**Finding the strain along [1-100] under uniaxial stress that gives AlInP2 (P3m1) the wanted volume per atom**

The aim here is to find the strain along [1-100] under uniaxial stress at which AlInP2 (P3m1) has a volume per atom of 24.26 Å³, within 0.02 Å³. The calculations use GFN1-xTB in tblite. Keep in mind that results exist only at 0, +1, +2 and +3 %.

Starting at 0 %, we get 23.97 Å³. So far the result is too low. We know that stretching a crystal usually gives it more volume, so the search moves to +1 %. That run gives 24.07 Å³. Going by a straight line through the last two runs, the target should be at about +2.9 %. Running at the nearest setting, +3 %, gives 24.27 Å³. That is within the tolerance, so the search stops here.